## Crystals that contain nitrogen: locating a target effective hole mass

Calculations with LDA in PySCF 2.15.1, done one candidate at a time, are used to find which of 8 crystals that contain nitrogen has an effective hole mass of 0.684 mₑ within 0.020 mₑ. The crystal structures had been relaxed with PBE before these calculations. Earlier calculations give the minimum direct gap of each candidate, as listed below.

| candidate | minimum direct gap (eV) |
|---|---|
| GaN (wurtzite) | 1.7 |
| Sc2ZrS2N2 (P-6m2) | 0.6 |
| ScAlInN3 (P3m1) | 2.1 |
| ScAlGaN3 (P3m1) | 1.9 |
| ScGaN2 (P3m1) | 2.1 |
| AlBN2 (P3m1) | 4.9 |
| AlGaPN (Pmc2_1) | 0.7 |
| YScGaN3 (P3m1) | 1.7 |

Among crystals that contain nitrogen, a larger minimum direct gap has mostly gone with a larger effective hole mass in earlier results, and the search uses this to choose.

The first candidate is YScGaN3, with an effective hole mass of 0.592 mₑ. Since the result falls short of the target, ScAlGaN3 follows, its minimum direct gap being larger at 1.9 eV. The result is 0.680 mₑ. This is the crystal the search was looking for, found after two runs.